### Which of the crystals that contain silver has the wanted volume per atom?

The search covers 12 crystals that contain silver, looking for a volume per atom of 26.5 Å³ within 0.6 Å³. I calculated the volume per atom for one candidate at a time, with PET-OMat-S+D3(BJ) in UPET 0.3.1.

Before starting, we already had the mean atomic mass for all candidates, given in the following table.

```
candidate,mean atomic mass (u)
Ag2O3 (Fdd2),53
Al2CuAgTe4 (I-42m),92
In2AgAuS4 (P222_1),83
AlAgTeSe (I2_12_12_1),85
Zn2GaAgSe4 (I-42m),78
CdAg2SnS4 (I-42m),72
CoAgO2 (R-3m),50
LiGa2AgS4 (I-42m),48
LiAgCl2 (R3m),46
CeAg2As2 (P-3m1),101
AgAuBr2 (P3m1),116
CuAg2PSe4 (I-4),78
```

Among crystals that contain silver, a higher mean atomic mass has mostly gone with a larger volume per atom in earlier results. I used that to guide the choice.

The search begins with Ag2O3. Its volume per atom is 12.5 Å³. That is too low, so the next candidate should have a higher mean atomic mass: AgAuBr2, with a mean atomic mass of 116 u. It gives 26.3 Å³. This crystal is the answer, since its result is within the tolerance of the target.